**Finding the right pressure for a chosen density in Sr2ZrNbO6 (P4/mmm)**

At which pressure does the density of Sr2ZrNbO6 (P4/mmm) reach 5.82 g/cm³, to within 0.01 g/cm³? Calculations with LDA in SIESTA 5.4.2 can answer that. Not every setting is open to calculation. Runs can be carried out at 0, 2, 4 and 8 GPa only.

The first run, at 0 GPa, gives 5.71 g/cm³. The result so far is too low, and physics points the way: pressure raises the density. Moving accordingly to 2 GPa gives 5.77 g/cm³. A straight line through the last two runs reaches the target at about 3.7 GPa. The nearest available setting is 4 GPa, which gives 5.82 g/cm³. That is within the tolerance, so the search ends after three runs.